Among 11 crystals that contain scandium, one with a band gap of 1.16 eV, within 0.20 eV, is sought. Calculations with r2SCAN in GPAW 26.7.0 are run one candidate at a time. For each candidate, earlier calculations provide the mean nearest-neighbour distance. These values are given in the table.

```json
[
  {"candidate": "ScGeSbTe4", "structure": "Cmme", "mean nearest-neighbour distance (Å)": 2.96},
  {"candidate": "ScCo", "structure": "CsCl type", "mean nearest-neighbour distance (Å)": 2.69},
  {"candidate": "Sc3Zn2InO8", "structure": "R-3m", "mean nearest-neighbour distance (Å)": 2.05},
  {"candidate": "YSc2InN4", "structure": "P2/m", "mean nearest-neighbour distance (Å)": 2.29},
  {"candidate": "La2ScAlSe6", "structure": "Fm-3m", "mean nearest-neighbour distance (Å)": 2.67},
  {"candidate": "ScIr", "structure": "CsCl type", "mean nearest-neighbour distance (Å)": 2.79},
  {"candidate": "ScGaInN3", "structure": "P3m1", "mean nearest-neighbour distance (Å)": 2.21},
  {"candidate": "LaScNb2O8", "structure": "I-4", "mean nearest-neighbour distance (Å)": 1.94},
  {"candidate": "NaScO2", "structure": "R-3m", "mean nearest-neighbour distance (Å)": 2.21},
  {"candidate": "Sc2TiPbO6", "structure": "R32", "mean nearest-neighbour distance (Å)": 1.97},
  {"candidate": "Sc2AlInN4", "structure": "I-4m2", "mean nearest-neighbour distance (Å)": 2.14}
]
```

We choose candidates using a trend in earlier results for crystals that contain scandium. In these, the band gap is mostly smaller when the mean nearest-neighbour distance is larger.

For NaScO2, the first candidate, the calculated band gap is 4.61 eV. Since the value is too high, we move to a larger mean nearest-neighbour distance. The candidate is ScGeSbTe4 (2.96 Å), which gives 0.00 eV. A linear estimate from the last two results gives a mean nearest-neighbour distance of about 2.77 Å. The closest remaining candidate is ScIr, at 2.79 Å. It gives 0.00 eV. Too low. A crystal with a smaller mean nearest-neighbour distance is next. La2ScAlSe6 has 2.67 Å and gives 1.12 eV. The value fits the target within the tolerance. The search ends after four runs.